Finding the biaxial strain in the (0001) plane that gives MoSeS (P3m1) a chosen band gap

At which biaxial strain in the (0001) plane does the band gap of MoSeS (P3m1) reach 0.701 eV, within 0.010 eV? Calculations with HSE06@PBE in GPAW answer this. These calculations start from structures that had been relaxed with PBE+D3(BJ), not with the method used for the values themselves. Calculations are available only at the following settings: -0.5, 0, +0.5 and +1 %.

At -0.5 %, the first calculation gives 0.982 eV. Since the first run already sat at one end of the range of settings and its value was too high, the remaining candidates all lie on one side of it. Of these, +0.5 % comes next, and it gives 0.801 eV. A linear estimate from the last two runs puts the target at about +1.05 %. The nearest setting we can use is +1 %, and it gives 0.694 eV. This lies close enough to the target, and we stop here.

For reference, the runs described above are collected in the following table, in the order they were carried out.

| strain (%) | band gap (eV) |
|---|---|
| -0.5 | 0.982 |
| 0.5 | 0.801 |
| 1 | 0.694 |